The aim is to set the pressure so that NbVN2 (P3m1) reaches a volume per atom of 11.868 Å³, to within 0.020 Å³. Calculations with PBE in VASP are used for this. The available settings are 0, 1.5, 3 and 6 GPa. No others can be run.

The first run is at 0 GPa. It gives 11.960 Å³.

The current value is too high. It is known that pressure lowers the volume per atom. This points towards 1.5 GPa, which gives 11.880 Å³. This meets the target of 11.868 Å³. We stop here.